The target is a density of states near the Fermi level of 0.51 states/eV per atom, within 0.04 states/eV per atom, and the candidates are 14 films that contain strontium. Calculations with PBEsol in Quantum ESPRESSO 7.5 are run for one candidate after another. Earlier calculations provide the mean nearest-neighbour distance for every candidate, as shown in the following table.

```
candidate        crystal structure                     film  mean nearest-neighbour distance (Å)
Sr4Ca6N5(11-20)                  –   9 Å, Sr at the surface                                2.306
Sr4AuAsC2(001)                   –  10 Å, As at the surface                                2.471
Sr2Ca3(110)                      –  10 Å, Sr at the surface                                3.807
SrFePdGe2(100)               I-4m2                    8.5 Å                                2.542
KBaSr2(010)                      –   13 Å, K at the surface                                4.077
SrNiCuAs2(100)               I-4m2                    6.2 Å                                2.492
SrFe2O3(100)                  Cmmm                    5.8 Å                                1.997
Sr2CuO4(001)                I4/mmm                    6.1 Å                                2.099
Sr2CuO3(010)                  Immm                    5.9 Å                                2.098
SrSnP(110)                  P4/nmm                    9.2 Å                                2.631
SrFeCuO3(010)                 Amm2                    3.9 Å                                1.930
SrRu2As2(100)               I4/mmm                    4.2 Å                                2.527
BaSr2Ca(010)                     –  13 Å, Ca at the surface                                3.929
SrLa3Si4(001)                    –  12 Å, Sr at the surface                                2.748
```

Earlier results for films that contain strontium show that those with a larger mean nearest-neighbour distance mostly have a higher density of states near the Fermi level. The next candidate is chosen with this in mind. Starting with Sr4AuAsC2(001), the calculated density of states near the Fermi level is 0.95 states/eV per atom. Since the value is too high, a candidate with a smaller mean nearest-neighbour distance is chosen next. This is SrFeCuO3(010), whose mean nearest-neighbour distance is 1.930 Å, and its result is 0.31 states/eV per atom. By a straight line through the two latest results, the target lies near a mean nearest-neighbour distance of 2.099 Å. So next is Sr2CuO4(001), at 2.099 Å: 0.64 states/eV per atom. The last two results, joined by a straight line, meet the target at a mean nearest-neighbour distance of about 2.032 Å. Of the remaining crystals, SrFe2O3(100) (1.997 Å) is closest. It gives 0.60 states/eV per atom. The search ends here without a match. Judging by the results so far and the rule that guided the search, the wanted crystal should have a mean nearest-neighbour distance between 1.930 Å and 1.997 Å, yet none of the untried candidates falls in that range. The closest result came from SrFe2O3(100), at 0.60 states/eV per atom.